The question is at which biaxial strain in the (001) plane the volume per atom of Ni7Pd (Pmmm) reaches 11.60 Å³. A tolerance of 0.02 Å³ is allowed. Calculations with PBE in VASP 6.6.1 answer it. The available settings are -0.75, 0, +0.75 and +1.5 %. No others can be used.

A run at 0 % comes first. It returns 11.50 Å³. The value so far is too low. We know that stretching a crystal usually gives it more volume. The next setting is therefore +1.5 %. It gives 11.71 Å³. From the last two runs, a straight line gives about +0.71 %. We take +0.75 %, the nearest setting. It returns 11.60 Å³. The target of 11.60 Å³ is met within the tolerance. The search stops here.